Sought: the biaxial strain in the (001) plane that gives Ga3AlN4 (Cm) a volume per atom of 11.62 Å³ ± 0.02 Å³. Method: PBE. Program: VASP. Calculations are available only at 0, +1, +2 and +3 %.

Starting at 0 %, the value obtained is 11.48 Å³. The result is too low. The next setting, +1 %, was taken on the side indicated by the fact that stretching a crystal usually gives it more volume. It gave 11.62 Å³. This is within the tolerance of the target, and the search ends.